### Target effective electron mass in crystals with the rutile structure

The task is to find, among 8 crystals with the rutile structure, one with an effective electron mass of 0.33 mₑ, within 0.01 mₑ. Candidates are calculated one by one with r2SCAN+D3(BJ) in VASP.

Below are the candidates with their band gap, taken from earlier calculations.

```json
[
  {"candidate": "GeO2", "band gap (eV)": 2.356},
  {"candidate": "Cs2S", "band gap (eV)": 1.349},
  {"candidate": "TeI2", "band gap (eV)": 0.903},
  {"candidate": "Na2S", "band gap (eV)": 2.466},
  {"candidate": "SeI2", "band gap (eV)": 1.046},
  {"candidate": "TeBr2", "band gap (eV)": 1.006},
  {"candidate": "TeCl2", "band gap (eV)": 1.112},
  {"candidate": "Li2S", "band gap (eV)": 3.180}
]
```

Among crystals with the rutile structure, those with a larger band gap mostly have a smaller effective electron mass. We use this trend to choose the next candidate.

The first candidate is TeI2. Its effective electron mass comes out at 0.56 mₑ. Above target. We move to a larger band gap and calculate Na2S, at 2.466 eV. This gives 0.33 mₑ. Its result lies within the tolerance of the target value, 0.33 mₑ. This crystal is the one sought.